The aim is to find the biaxial strain in the (001) plane at which YScIn2N4 (Pm) has an effective electron mass of 0.27 mₑ to within 0.01 mₑ. Each run is a PBEsol calculation in VASP 6.6.1. The accessible settings are limited to -1.5, 0, +1.5 and +3 %.

A first calculation at 0 % returns 0.24 mₑ. The value is below the target. To see the direction of change, the next run is at +1.5 %, which gives 0.21 mₑ. The last two runs, joined by a straight line, point to about −1.5 %. At −1.5 %, the nearest setting available, the result is 0.27 mₑ. This meets the target within the tolerance, which ends the search.